For LiNbO2 (P6_3/mmc) we ask which biaxial strain in the (0001) plane gives a band gap of 1.83 eV within 0.01 eV. The answer comes from a series of LAK calculations carried out in VASP. The structures used here had already been relaxed with another method, PBEsol. Keep in mind that runs are possible only at -1.5, -0.75, 0, +0.75 and +1.5 %.

We start at +0.75 % and obtain 1.87 eV.

That is too high, and from a single run we cannot tell which way to go. A second run at 0 % gives 1.92 eV.

A straight line through the last two runs reaches the target at about +1.35 %. The nearest setting available is +1.5 %, and it gives 1.83 eV.

That is within the tolerance, and the search ends here.